## Crystals that contain germanium with a given estimated Vickers hardness

Which of 10 crystals that contain germanium has an estimated Vickers hardness of 7.8 GPa, within 0.4 GPa? The estimated Vickers hardness is calculated with PBEsol in the unnamed plane-wave code, one candidate at a time. The table lists the bulk modulus of every candidate, taken from earlier calculations.

```
candidate        bulk modulus (GPa)
Ge3Sn3N8 (R-3m)               198.9
Ge11Sn (P3m1)                  64.1
Si7Ge (P-43m)                  90.7
Si3Ge3N8 (R-3m)               272.6
Ge5SnN8 (Pm)                  144.0
Si7Ge (Pm)                     90.7
SiGe5 (P-3m1)                  72.9
SiGe5N8 (I-4)                 203.2
Si3Ge (C2/m)                   87.6
Si5Ge3 (Pmm2)                  84.3
```

In earlier results for crystals that contain germanium, those whose bulk modulus is higher mostly have a higher estimated Vickers hardness. The selection follows this rule, restricted to crystals that contain germanium. The search begins with Ge3Sn3N8, whose estimated Vickers hardness comes out at 17.3 GPa. Above target, so a lower bulk modulus is needed. Si7Ge (P-43m), at 90.7 GPa, gives 9.1 GPa. Drawing a straight line through the last two results gives a bulk modulus near 73.5 GPa. SiGe5, with 72.9 GPa, is the closest left and gives 7.9 GPa. This crystal is the one that was looked for. No further candidates are checked.